Searching crystals that contain titanium for a crystal with a given density of states near the Fermi level

Which of 14 crystals that contain titanium has a density of states near the Fermi level of 0.87 states/eV per atom, within 0.02 states/eV per atom? We calculate the density of states near the Fermi level one candidate at a time with PBEsol in VASP.

Earlier calculations provide the mean nearest-neighbour distance of each candidate, listed below.

| candidate | mean nearest-neighbour distance (Å) |
|---|---|
| TiIr3 (I4/mmm) | 2.713 |
| HfTiTaN3 (Imm2) | 2.158 |
| KTi2PC (P4mm) | 2.310 |
| Ti2TaAl3 (Pmmm) | 2.790 |
| ZrTiNbN3 (I4mm) | 2.131 |
| Ti2Ta2VN5 (I4mm) | 2.084 |
| Zr2Ti3N5 (I4/mmm) | 2.129 |
| TiAlCoPt (P4mm) | 2.571 |
| Ti2SnPbO6 (Pmm2) | 1.972 |
| ZrTiC (R3m) | 2.168 |
| TiAl3N4 (Pm-3m) | 2.053 |
| TiVSi2 (Immm) | 2.518 |
| TiRuBi2O6 (P4/mmm) | 2.109 |
| TiS (P4/nmm) | 2.439 |

The search relies on earlier results for crystals that contain titanium, in which a larger mean nearest-neighbour distance mostly comes with a higher density of states near the Fermi level.

For Ti2SnPbO6, the first candidate, we get 0.39 states/eV per atom.

The result is too low, so we move to a crystal with a larger mean nearest-neighbour distance: TiAlCoPt, with 2.571 Å. It gives 0.87 states/eV per atom.

This crystal is the one the search looks for, so it ends here.